I search for the pressure that brings the lattice parameter a of Sr2TiRuO6 (P4/mmm) to 3.9121 Å ± 0.0020 Å, calculating with PBE in the unnamed plane-wave code. Runs are available at 0, 2, 4 and 6 GPa and at no other settings.

At 0 GPa, the result is 3.9273 Å.
So far the result is too high. Because pressure usually shortens the lattice parameters, the next run used 2 GPa. It gives 3.9130 Å.
It matches the target of 3.9121 Å within the tolerance. Search complete.